We search 8 crystals of space group P4mm for a crystal with a maximum atomic spin moment of 2.25 μB, accepting deviations up to 0.07 μB. Each candidate is calculated separately with PBE+D3(BJ) in GPAW.

The starting point is the density of states near the Fermi level of the candidates, taken from earlier calculations and given in the following table.

| candidate | DOS within 0.2 eV of the Fermi level (states/eV per atom) |
|---|---|
| Mn4Te3Se | 0.7 |
| Fe4Te3S | 0.7 |
| Fe2PBr | 0.6 |
| Fe2AsI | 0.6 |
| Fe4TeS3 | 0.6 |
| Fe2AsCl | 0.5 |
| Cr4Te3Se | 0.7 |
| Fe4Te3Se | 0.7 |

Earlier results for crystals of space group P4mm show that those with a higher density of states near the Fermi level mostly have a smaller maximum atomic spin moment, and this guides the choice of the next candidate.

As the first candidate we take Fe4Te3Se. Its maximum atomic spin moment comes out at 1.97 μB. Because the last result is too low, we move to Fe2PBr, whose density of states near the Fermi level of 0.6 states/eV per atom is lower. The calculation yields 2.14 μB. From the last two results on a straight line, the target lies at about 0.5 states/eV per atom in density of states near the Fermi level. The run on Fe2AsCl (0.5 states/eV per atom) gives 2.29 μB. This crystal thus meets the target within the tolerance, which concludes the search after three runs.